Here we search among 10 crystals of four elements for a maximum zone-centre phonon frequency without LO shift of 371.75 cm⁻¹. A result within 20.00 cm⁻¹ counts as a match. We calculate the candidates one after another with SevenNet-0 in SevenNet 0.13.0.

To guide the search, we can use the mean atomic mass, which is known for all candidates. Here it is:

```
candidate          mean atomic mass (u)
LuMgAlO4 (I4mm)                    41.5
Zn6Hg2SeS7 (P3m1)                  68.6
AlB4Sb4N (R3m)                     57.1
NiRuSiGe (P4mm)                    65.1
RbNaTa2O6 (Amm2)                   56.6
Mg2CdWO6 (Imm2)                    44.1
MgScGaC2 (P-4m2)                   32.6
In3AsPN (Imm2)                     77.4
Ni2PdPtGe4 (Pm)                    88.7
NaLaZr2O6 (I-42m)                  44.0
```

Earlier results for crystals of four elements show that those with a higher mean atomic mass mostly have a lower maximum zone-centre phonon frequency without LO shift. We can use this to guide our choice among the candidates.

We begin the search with Mg2CdWO6. The result is 808.46 cm⁻¹. Since the value exceeds the target, the next candidate should have a higher mean atomic mass. The calculation for Zn6Hg2SeS7, whose mean atomic mass is 68.6 u, gives 301.87 cm⁻¹. A linear estimate from the last two results suggests a mean atomic mass of about 65.2 u. Among the crystals still left, NiRuSiGe is nearest, at 65.1 u. Its result is 363.17 cm⁻¹. This lies close enough to 371.75 cm⁻¹, so the search ends with this crystal after three runs.